The task is to find the biaxial strain in the (001) plane that brings the band gap of SnSiO4 (P-42_1m) to 3.654 eV within 0.008 eV. To this end, calculations were performed with HSE06@PBE in GPAW. Prior to these calculations, the crystal structures had been relaxed with PBE. Runs are possible at -0.75, 0, +0.75 and +1.5 % and at no other settings.

The initial run was made at 0 % and produced 3.584 eV.

The value falls short of the target, but from one run it cannot be told which way to go. A second calculation at +0.75 % was carried out for this reason and yielded 3.530 eV.

A straight line through the last two runs reaches the target at about -0.97 %. The nearest available setting is -0.75 %, which gave 3.649 eV.

This lies within the tolerance of the target, and the search is concluded after three runs.